We have 14 films with (010) faces that contain antimony. We want one with a work function of 4.913 eV, give or take 0.030 eV. Each candidate is calculated in turn, using PBEsol in VASP 6.6.1.

Each candidate's mean nearest-neighbour distance is known from earlier calculations. The table lists them.

```
candidate         crystal structure                     film  mean nearest-neighbour distance (Å)
ScNbGa2Sb2(010)                Amm2                    7.9 Å                                 2.77
Al5SbAs2P2(010)                Imm2                    6.0 Å                                 2.42
Tl2BiSbSe4(010)                C2/m                    6.3 Å                                 2.90
BiSbTe2Se(010)                   Cm                    6.4 Å                                 2.79
OsSbSe(010)                  P2_1/c                    9.5 Å                                 2.47
Sb2Te3(010)                    Immm                    9.4 Å                                 2.98
AlGa2Sb3(010)                  Imm2                    6.5 Å                                 2.65
Sn2Sb2Te4Se(010)                 Cm                    9.1 Å                                 2.86
InPt4Sb(010)                   C2/m                    4.0 Å                                 2.54
Al2B2SbAs3(010)                  Cm                    5.6 Å                                 2.20
MgIn2Sb(010)                     Cm                    6.2 Å                                 2.91
Fe2Sb3As(010)                     –  13 Å, As at the surface                                 2.43
Al2SbAs(010)                     Cm                   10.6 Å                                 2.64
Al6SbAsP4(010)                   Cm                    6.0 Å                                 2.38
```

For films with (010) faces that contain antimony, past results show a trend. When the mean nearest-neighbour distance is larger, the work function is mostly smaller. We let this guide the search. Our first calculation is for AlGa2Sb3(010). It gives 4.829 eV. Since the value is too low, a crystal with a smaller mean nearest-neighbour distance is chosen next. This is InPt4Sb(010), with 2.54 Å, and it gives 4.894 eV. We have found the crystal we were looking for. The search is over.